## Picking out one of the crystals that contain gallium by its volume per atom

Using PET-OMat-S+D3(BJ) in UPET, we calculate the volume per atom of 12 crystals that contain gallium one at a time until one reaches 24.69 Å³, within 0.30 Å³.

The table lists the mean atomic mass of each candidate, which we already know.

| candidate | mean atomic mass (u) |
|---|---|
| Sc2AlGaN4 (P4/mmm) | 30.3 |
| Ga3AlAs4 (Pc) | 67.0 |
| Ga4Te3Se (Pm) | 92.6 |
| GaAl3As4 (P-43m) | 56.3 |
| AlGa6P7 (R3m) | 47.3 |
| AlGa7As6P2 (R3) | 64.2 |
| Al3Ga2InP6 (Pm) | 43.4 |
| Ga8TeSe6S (Cm) | 74.5 |
| AlGaCu2Se4 (I-4) | 67.5 |
| GaSe (P6_3mc) | 74.3 |
| Ga2SeS (Cm) | 62.6 |
| GaBiTe2Se (R3m) | 122.6 |

Earlier results for crystals that contain gallium show that those with a higher mean atomic mass mostly have a larger volume per atom. We use this to guide the choice.

We start with Ga3AlAs4, whose volume per atom comes out at 22.91 Å³. The result falls short, so we pick Ga8TeSe6S, whose mean atomic mass is higher at 74.5 u. We obtain 24.76 Å³. This crystal meets the requirement, and we end the search.